We want the share of P replaced by As at which InP (zinc blende) has a Debye temperature of 214.87 K, to within 5.00 K. The runs below use GFN1-xTB in tblite. For this question, the choice is limited to 0, 25, 50, 75 and 100 %, since those are the only settings at which runs are possible.

Starting at 75 %, we obtain 185.68 K.

Too low. One run is not enough to know which way to go, so the next run is at 25 %. It gives 237.02 K.

The last two runs suggest, by a straight line, a setting of about 47 %. At 50 %, the closest available, the result is 211.49 K.

That meets the target within the tolerance, which ends the search after three runs.